### The effective hole mass of crystals that contain phosphorus and the search for a target value

The aim was to find, among 11 crystals that contain phosphorus, a crystal with an effective hole mass of 1.33 mₑ within 0.02 mₑ. Calculations used SCAN+rVV10 in VASP, one candidate after another. Earlier calculations give the minimum direct gap of every candidate. These values are listed below.

| candidate | structure | minimum direct gap (eV) |
|---|---|---|
| AlGeP | P3m1 | 1.346 |
| AlGaTlP3 | P3m1 | 0.837 |
| Ga4SbAs2P | P-42m | 0.362 |
| Li2CuPS4 | I-4 | 2.465 |
| In3AsP2 | I-4m2 | 0.624 |
| CuAu2PS4 | I-4 | 0.725 |
| Al4SbAs2P | P-42m | 0.856 |
| Al3CuP2Se2 | P-4m2 | 1.178 |
| AlGaPN | Pmc2_1 | 0.639 |
| Al3AsP2 | P-4m2 | 1.741 |
| AlGaInP3 | P3m1 | 1.457 |

We guided the choice by a trend seen in earlier results for crystals that contain phosphorus. Those with a larger minimum direct gap mostly show a larger effective hole mass.

The first candidate is Ga4SbAs2P. Its effective hole mass is 0.08 mₑ.

The value is too low. The next candidate, Al3AsP2, has a larger minimum direct gap of 1.741 eV and gives 0.35 mₑ.

To raise the result, we chose Li2CuPS4, whose minimum direct gap is larger (2.465 eV). This gives 1.34 mₑ.

This is the crystal that was sought.